The search covers 10 films that contain indium. For each candidate, GPAW 26.7.0 calculates the work function with PBEsol. The target is 4.202 eV, with a tolerance of 0.060 eV.

Each candidate has a mean nearest-neighbour distance from earlier calculations. These values are collected in the following table.

```
candidate          crystal structure                    film  mean nearest-neighbour distance (Å)
InAu2Bi(11-20)                 P-6m2                   4.4 Å                                2.777
LaLuInPd2(100)                     –  8 Å, La at the surface                                2.817
In6CuAg(110)                    C2/m                   3.9 Å                                2.659
In3Ni2(0001)                   P-3m1                  15.8 Å                                2.620
InCuO2(10-10)                   R-3m                   4.8 Å                                1.881
Al2GaInTe3Se(010)               Immm                  14.6 Å                                2.808
SrIn3(0001)                 P6_3/mmc                  10.0 Å                                3.190
Li3GaIn(11-20)                   R3m                   6.8 Å                                2.726
MgInPd6(100)                       –  8 Å, Mg at the surface                                2.705
InPt2Sn(10-10)                     –  7 Å, In at the surface                                2.676
```

Among films that contain indium, a larger mean nearest-neighbour distance mostly goes with a smaller work function. The search uses this to choose the next candidate.

Candidate one is Li3GaIn(11-20). It yields 3.913 eV.

The result lies below the target. The search moves to a smaller mean nearest-neighbour distance. The next candidate is In3Ni2(0001), with 2.620 Å. It yields 4.293 eV.

Fitting a straight line to the last two results gives a mean nearest-neighbour distance of about 2.645 Å. Of the candidates left, In6CuAg(110) is closest, with 2.659 Å. It yields 4.215 eV.

This crystal is the one that was looked for. The search ends here.